Which of these 9 crystals of space group I-42d has an effective electron mass of 0.333 mₑ, within 0.030 mₑ? We calculate the effective electron mass with HSE06 in VASP, one candidate at a time.

Before starting, it helps to look at what is already known. The band gap of each candidate has been calculated before and is given below.

| candidate | band gap (eV) |
|---|---|
| ZnSiP2 | 2.0 |
| ScCuSe2 | 2.2 |
| MgGeN2 | 4.1 |
| NaGaS2 | 3.8 |
| Al2GeSe | 1.8 |
| Ga2GeSe | 1.1 |
| MgGeAs2 | 1.5 |
| ZnCN2 | 4.9 |
| MgPbP2 | 1.1 |

We can use what is known about crystals of space group I-42d. In earlier results, those with a larger band gap mostly had a larger effective electron mass, and we choose the next candidate accordingly. Our first calculation is for Ga2GeSe, with a result of 0.061 mₑ. Too low. We therefore choose ScCuSe2, with a larger band gap of 2.2 eV, and obtain 0.925 mₑ. Drawing a straight line through the two latest results, we expect the target at a band gap of about 1.4 eV. We take MgGeAs2, at 1.5 eV, and obtain 0.104 mₑ. A straight line through the last two results puts the target at a band gap of about 1.7 eV. Of the candidates left, Al2GeSe comes nearest, with 1.8 eV, and it gives 0.328 mₑ. This crystal is the one we were looking for, since its result lies within the tolerance of the target.